## On the pressure required for a prescribed density of Zr2TiVS8 (P-3m1)

Calculations with SevenNet-0+D3(BJ) in SevenNet are used to find the pressure at which the density of Zr2TiVS8 (P-3m1) is 3.93 g/cm³, within 0.01 g/cm³. Calculations can be carried out only at 0, 1, 2 and 4 GPa.

The first run, at 0 GPa, gives 3.84 g/cm³. The current value is too low. It is known that pressure raises the density. The search therefore moves to 2 GPa, which yields 4.00 g/cm³.

The straight line through the two most recent results meets the target at roughly 1.1 GPa. At 1 GPa, the nearest setting that can be used, the calculation gives 3.93 g/cm³. This value meets the target of 3.93 g/cm³ within the tolerance, and no further run is needed.